Among 10 crystals of three elements, we look for a longitudinal speed of sound of 5.52 km/s within 0.10 km/s, computing each candidate with MACE-MPA-0 in MACE.

Each candidate comes with a known mean atomic mass, as listed here:

```
candidate  structure  mean atomic mass (u)
SiPb6O8        F-43m                 93.29
GaIn2As3          Cm                 87.35
Ga4InAs5         R3m                 76.83
CdRe3Ge2      P6/mmm                136.05
LiInPt2       P4/mmm                127.98
MnZnTe2         C2/m                 93.88
GaAlN2          R-3m                 31.18
Nb2SbC      P6_3/mmc                 79.90
Sc3In2N5         R3m                 43.45
Sn2Te3S         R-3m                108.71
```

Among crystals of three elements, a higher mean atomic mass has mostly gone together with a lower longitudinal speed of sound in earlier results, and the search makes use of this.

We start with Sc3In2N5. The calculation gives 6.11 km/s.

Since the result is too high, we go to a higher mean atomic mass: Nb2SbC, at 79.90 u, gives 6.03 km/s.

Too high. Next comes SiPb6O8, with a higher mean atomic mass of 93.29 u. We obtain 2.74 km/s.

To raise the result, we pick GaIn2As3, whose mean atomic mass is lower at 87.35 u. The calculation gives 4.07 km/s.

We end the search after four runs with no crystal found. Applied to the values obtained, the rule that guides the search requires a mean atomic mass between 79.90 u and 87.35 u. All untried candidates lie outside this window. The closest value is Nb2SbC's, 6.03 km/s.